Target electron affinity among single layers

The aim is to find a crystal among 11 single layers whose electron affinity is 5.02 eV, accurate to 0.05 eV. Candidates are run one at a time with HSE03 in VASP. Structures were not relaxed in these runs but taken from a prior relaxation with PBEsol. Earlier calculations provide the band gap for every candidate, shown here.

<table>
<tr><th>candidate</th><th>band gap (eV)</th></tr>
<tr><td>WS2</td><td>2.289</td></tr>
<tr><td>ZrPtSe2S2</td><td>0.948</td></tr>
<tr><td>CrSnTe3</td><td>0.708</td></tr>
<tr><td>Sb2S3</td><td>1.810</td></tr>
<tr><td>CoPS4</td><td>1.945</td></tr>
<tr><td>MnCl2</td><td>4.238</td></tr>
<tr><td>ZrHfS6</td><td>1.730</td></tr>
<tr><td>WO2</td><td>1.891</td></tr>
<tr><td>Hf2Se3S</td><td>1.039</td></tr>
<tr><td>GeSnSe3S</td><td>0.744</td></tr>
<tr><td>ZrSe2</td><td>0.894</td></tr>
</table>

In earlier work on single layers, the electron affinity has generally been smaller where the band gap is larger, so we pick candidates with that in mind.

We start with Sb2S3, which gives 4.62 eV. Too low, then, so we look for a smaller band gap and pick Hf2Se3S (1.039 eV). The result is 4.96 eV. From a straight line through the last two results, the band gap we want is about 0.903 eV. The nearest remaining candidate is ZrSe2 (0.894 eV), giving 5.03 eV. That matches the target of 5.02 eV, and the search stops after three runs.